The task is to find the pressure at which ZnTe (zinc blende) has an elastic constant C12 of 61.08 GPa, within 1.00 GPa. The runs use PET-OMAD-S in UPET. Only the following settings are available: 0, 1.5, 3 and 4.5 GPa.

Start at 0 GPa. Result: 39.19 GPa. A value that is too low at an end setting leaves one direction open. The search takes that direction. 3 GPa gives 54.10 GPa. The last two runs define a straight line. It hits the target near 4.4 GPa. The run at 4.5 GPa, the nearest setting, gives 61.11 GPa. The tolerance is met. The search stops here.

For reference, all runs are shown below in order of execution.

```
pressure (GPa)	C12 (GPa)
0	39.19
3	54.10
4.5	61.11
```